Find the biaxial strain in the (001) plane for which the minimum direct gap of SiS2 (I-42d) equals 3.721 eV, within 0.006 eV. The calculations use r2SCAN and run in GPAW. Only the following settings can be computed: -0.8, 0, +0.8 and +1.6 %.

First, a run at 0 %. This gives 3.680 eV.

Too low. With one point we cannot tell which way to move. So we try +1.6 %. The result is 3.764 eV.

A straight line through the last two runs reaches the target at about +0.78 %. The nearest setting available is +0.8 %. It gives 3.722 eV.

This meets the target of 3.721 eV within the tolerance. The search took three runs.